This entry seeks the strain along [110] under uniaxial stress at which PbTiO3 (P4mm) has a volume per atom of 13.01 Å³. A deviation of 0.01 Å³ is accepted. The runs use SevenNet-l3i5+D3(BJ) in SevenNet 0.13.0. The permitted settings are -0.75, 0, +0.75 and +1.5 %. Runs at other settings are not possible.

Run one is at +0.75 %. It gives 12.87 Å³. This is too low. One run does not show which way to go. A second run at -0.75 % gives 13.01 Å³. This is close enough to the target. No further runs are needed.